Using GPAW 26.7.0 with PW91, the search determines the pressure at which the lattice parameter c of SrAl2Si2 (P-3m1) equals 7.4226 Å, within a tolerance of 0.0100 Å. Calculations are limited to a fixed set of settings, namely 0, 1, 2 and 3 GPa.

A first calculation at 2 GPa yields 7.3410 Å. The latest result is too low. The next setting is taken from the side indicated by the fact that pressure usually shortens the lattice parameters, so the search proceeds to 0 GPa, where the value is 7.4408 Å. The target lies between the results at 0 GPa and 2 GPa, so the next run is at 1 GPa, between the two. It gives 7.3891 Å. No available setting meets the tolerance. The target of 7.4226 Å lies between the results of the neighbouring settings 0 GPa and 1 GPa, but both miss it by too much. Of the two, 0 GPa comes closest with 7.4408 Å, and linear interpolation places the target at roughly 0.4 GPa.